# Steering WMoSe4 (single layer) towards a target band gap through the strain along the line at right angles to a shortest lattice vector under uniaxial stress

Calculations with PBE, run in GPAW, are used to find the strain along the line at right angles to a shortest lattice vector under uniaxial stress that brings the band gap of WMoSe4 (single layer) to 1.37 eV, allowing 0.01 eV either way. The calculations can only be run at a fixed set of settings, however: 0, +0.75, +1.5 and +2.25 %.

Starting at 0 %, we obtain 1.46 eV.

The search began at an extreme setting, and the result came out too high. That leaves settings on one side only. Trying +0.75 % next gives 1.43 eV.

A linear estimate from the last two runs points to roughly +2.25 %, so the next run is at +2.25 %, the nearest available, giving 1.38 eV.

The result is within the tolerance, so the search finishes after three runs.